We look for the biaxial strain in the (001) plane at which HfSnO4 (Cmmm) has a band gap of 3.08 eV, within 0.01 eV, using r2SCAN in VASP. Keep in mind that runs can be done only at -1, -0.5, 0, +0.5 and +1 %.

We start at 0 % and obtain 3.03 eV. The result lies too low. A single run shows no direction, so we add one at +0.5 %, giving 2.99 eV. A linear estimate from the last two runs puts the target near -0.63 %. We run at -0.5 %, the closest setting available, and get 3.07 eV. At -0.5 %, the result of 3.07 eV meets the target of 3.08 eV, after three runs.